Mg6Cd2Se3S5 (P3m1) and biaxial strain in the (0001) plane: a step-by-step search for a wanted density

This search asks which biaxial strain in the (0001) plane gives Mg6Cd2Se3S5 (P3m1) a density of 3.33 g/cm³, with a tolerance of 0.01 g/cm³. The answer comes from a series of calculations with PET-OMAD-S+D3(BJ) in UPET. Only -1.5, 0, +1.5 and +3 % are available as settings for the runs, and any answer must be chosen from among them.

To get started, we calculate at -1.5 % and obtain 3.43 g/cm³.

Since the result so far is too high and since stretching a crystal usually lowers its density, the sensible next step is +1.5 %. Running it gives 3.33 g/cm³. That result is close enough to the target, 3.33 g/cm³, and the search ends after two runs.